**Search among crystals that contain zirconium for a set effective hole mass**

Task: find which of 11 crystals that contain zirconium has an effective hole mass of 0.68 mₑ, within 0.07 mₑ. The effective hole mass is calculated for one candidate at a time, with r2SCAN in VASP 6.6.1. From earlier calculations, the minimum direct gap of every candidate is known. It is listed below.

| candidate | structure | minimum direct gap (eV) |
|---|---|---|
| ZrSiGe2O6 | Pmm2 | 2.7 |
| ZrHf3O8 | P2/m | 4.3 |
| ZrHfSi2O8 | Amm2 | 3.8 |
| ZrHfGe2O8 | Cm | 4.5 |
| ZrSi2C3 | P3m1 | 0.3 |
| ZrSi2GeO8 | C2/m | 3.6 |
| ZrHf2SnSe8 | I-42m | 1.1 |
| ZrSnPb2O6 | Pm | 3.1 |
| Zr2SiSnO8 | Pmmm | 2.2 |
| ZrHf2Ti2O10 | R3m | 2.3 |
| Zr7As4O8 | P-1 | 0.8 |

Earlier results on crystals that contain zirconium are used here. In that group, the effective hole mass is mostly larger where the minimum direct gap is larger.

1. The first run is on ZrSnPb2O6. It gives 0.93 mₑ.
2. Too high. We choose ZrSiGe2O6, with a smaller minimum direct gap of 2.7 eV. It gives 0.62 mₑ.

This is the crystal that was looked for. The search ends after two runs.